The target is an ionisation energy of 7.36 eV, within 0.06 eV. The candidates are 9 films that contain zirconium. Each run uses LDA in SIESTA 5.4.2 on one candidate. Before these calculations, all structures were relaxed with PBEsol. The band gap of each candidate is known from earlier calculations. The table lists these values.

| candidate | crystal structure | film | band gap (eV) |
|---|---|---|---|
| Zr3Se2O4(100) | – | 8 Å, Se at the surface | 1.79 |
| Li2ZrF6(10-10) | P-31m | 8.6 Å | 6.72 |
| Sr2ZrHfN4(010) | C2/m | 8.3 Å | 0.34 |
| ZrHfO4(010) | Pc | 5.0 Å | 3.33 |
| ZrTiO4(001) | C2/m | 14.4 Å | 2.52 |
| ZrO2(010) | Pca2_1 | 10.1 Å | 3.23 |
| Sr2ZrHfO6(100) | I4/m | 11.5 Å | 3.78 |
| ZrZnO3(11-20) | R3c | 10.6 Å | 3.16 |
| Zr3S2O4(100) | – | 8 Å, S at the surface | 1.21 |

Among films that contain zirconium, a larger band gap mostly goes with a higher ionisation energy. The search uses this to pick candidates. The search starts with ZrO2(010). The result is 7.17 eV. Too low a value calls for a larger band gap. The next candidate is ZrHfO4(010), at 3.33 eV. The result is 7.38 eV. This is within the tolerance. This crystal is the one sought.